At what pressure does BaCaSeO (P4/mmm) reach a band gap of 1.430 eV, within 0.006 eV? I addressed this with a series of PBE calculations in VASP. Calculations can be carried out only at the following settings: 0, 1.5, 3 and 4.5 GPa.

My first run used 1.5 GPa and gave a value of 1.471 eV. With the result above the target and no direction yet known, I tried 3 GPa next, which gave 1.429 eV. The result agrees with the target within the tolerance, and the search was complete after two runs.